## Search over strain along a shortest lattice vector under uniaxial stress for a chosen effective hole mass of As4Se4I2BrCl (single layer)

The aim was to find the strain along a shortest lattice vector under uniaxial stress at which the effective hole mass of As4Se4I2BrCl (single layer) reached 1.030 mₑ, within 0.010 mₑ. Calculations with PBE in VASP 6.6.1 were used. Structure relaxation had been done earlier with PBEsol. Runs were possible only at 0, +0.75, +1.5 and +2.25 %.

A first calculation at 0 % returned 0.960 mₑ.

The search opened at an extreme setting. The value there was under the target, so the next run moved inward to +0.75 %, which yielded 1.035 mₑ.

This was within the tolerance, and the search for 1.030 mₑ ended after two runs.

Interpolating between runs, exactly 1.030 mₑ would have been reached at about +0.700 %.